### Choosing the strain along [010] under uniaxial stress for a desired volume per atom in Ag2GeS3 (Cmc2_1)

This section determines the strain along [010] under uniaxial stress for which Ag2GeS3 (Cmc2_1) attains a volume per atom of 21.735 Å³, to within 0.006 Å³, using PBEsol calculations in SIESTA. Only the settings -3.6, -2.4, -1.2 and 0 % are available for the runs.

Starting at −1.2 %, the calculation returns 21.705 Å³.

So far the value is too low. Since stretching a crystal usually gives it more volume, the next setting should lie on the side that corrects this, and 0 % was chosen. It gave 21.737 Å³. This result lies close enough to the target, so no further runs are needed.